This section determines, by calculation with PBEsol in VASP 6.6.1, the biaxial strain in the (100) plane that gives LiInO2 (I4_1/amd) a volume per atom of 11.060 Å³ to within 0.020 Å³. At settings other than 0, +1.2, +2.4 and +3.6 %, no runs could be done.

The first run, at 0 %, gives 10.908 Å³. It is known that stretching a crystal usually gives it more volume. With the current value too low, the search therefore moves to +2.4 %, where the result is 11.212 Å³. By a linear estimate based on the last two runs, the target lies at about +1.2 %. The next run is therefore at +1.2 %, with the result 11.055 Å³. The result therefore agrees with the target of 11.060 Å³ within the tolerance, and no further run is needed.